The strain along [100] under uniaxial stress at which Ga4Sb2AsP (Pm) reaches a target minimum direct gap

Which strain along [100] under uniaxial stress gives Ga4Sb2AsP (Pm) a minimum direct gap of 0.63 eV, within 0.01 eV? We address this with HSEsol calculations in VASP. We used structures relaxed previously with PBE. Calculations are available only at -1.2, 0, +1.2 and +2.4 %.

The first run, at 0 %, gives 0.57 eV.
This is below the target. We probe a second setting, +2.4 %, to find the trend. The result is 0.41 eV.
The last two runs define a straight line. This line meets the target at about -0.9 %. We use -1.2 %, the nearest available setting, and obtain 0.64 eV.
This is within the tolerance, so no further run is needed.